The question was which of 15 crystals of space group I4/mmm had a density of 13.44 g/cm³, within 0.20 g/cm³. The density was calculated with CHGNet 0.3.0 in the chgnet package, one candidate at a time. The values of the mean atomic mass, known in advance for each candidate, are collected below.

```
candidate     mean atomic mass (u)
NbPd3                        103.0
Sr3Ru2O7                      48.1
MnGaNi2                       60.5
Ba2SnO4                       65.3
Sr2RhO4                       48.9
Ba2PbO4                       78.0
Ba2GeO4                       58.8
VNi3                          56.8
BaO2                          56.4
LaNi2Si2                      62.5
Ba2Fe2H2Se2O                  62.5
LaCo2B2                       55.7
Cu2Ir                        106.4
Sr2SnO4                       51.1
Ba2SiO4                       52.4
```

Among crystals of space group I4/mmm, a higher mean atomic mass had mostly gone with a higher density in earlier results. The choice of candidates followed this trend.

The search began with Ba2SnO4, which gave 6.35 g/cm³. Too low a value led to Cu2Ir, whose mean atomic mass of 106.4 u was higher. The calculation gave 13.54 g/cm³. This crystal matched the target, and the search was complete after two runs.